### How the pressure changes the lattice parameter b of AlB2N3 (Cmc2_1)

Our task concerns AlB2N3 (Cmc2_1). We look for the pressure at which its lattice parameter b is 14.536 Å, within 0.008 Å. The calculations use optB88-vdW and run in VASP 6.6.1. Only the following settings can be chosen for a run: 0, 4, 8, 12 and 16 GPa.

Let us start with 0 GPa. The result is 14.663 Å. The current value is too high. Here the physics helps, since pressure usually shortens the lattice parameters. The next setting is therefore 8 GPa. It gives 14.577 Å.

The last two runs define a straight line. That line hits the target near 11.8 GPa. We run at 12 GPa, the nearest setting, and obtain 14.538 Å. We have hit the target within the tolerance. The search is over.